Worked example: a target density among crystals of two elements

Which of these 11 crystals of two elements reaches a density of 2.10 g/cm³, within 0.20 g/cm³? Candidates are calculated singly with PBE in VASP. For each candidate, the mean atomic mass is given:

```
candidate   structure  mean atomic mass (u)
Nd4S            Im-3m                 121.8
Ge3N            Fm-3m                  58.0
PC5             P-31m                  15.2
RuSi6              Pm                  38.5
GaH         CsCl type                  35.4
CoCl3      Cu3Au type                  41.3
PbB4             Pmmm                  50.1
GdN          P6_3/mmc                  85.6
ZrO2             Pbcm                  41.1
Cr2Ni          P6/mmm                  54.2
Ga2Cl3          Pn-3m                  49.2
```

Guide: in earlier results for crystals of two elements, the density is mostly higher where the mean atomic mass is higher.

1. The first candidate is Ga2Cl3, with a density of 2.78 g/cm³.
2. Since the value is too high, RuSi6 follows, its mean atomic mass being lower at 38.5 u. It yields 3.84 g/cm³.
3. Against the rule of thumb, RuSi6 lands further from the target. Clearly mean atomic mass alone does not decide, and we continue. To bring the value down, we choose a lower mean atomic mass. PC5 has 15.2 u and gives 2.22 g/cm³.

This crystal meets the tolerance and ends the search.